## Basal-plane Drude plasma energy of Nb (bcc) as a function of biaxial strain in the (001) plane

At which biaxial strain in the (001) plane does Nb (bcc) reach a basal-plane Drude plasma energy of 9.56 eV, within 0.04 eV? This is determined by calculations with r2SCAN in GPAW 26.7.0. The data set contains runs at -3, -1.5, +1.5 and +3 % and at no other settings.

A first calculation at −1.5 % gives 9.45 eV.

Too low. To find the direction, the next run is made at +1.5 %, giving 9.01 eV.

The previous change increased the deviation. A run at −3 %, in the opposite direction, gives 9.56 eV.

The result matches 9.56 eV within the tolerance. The search ends after three runs.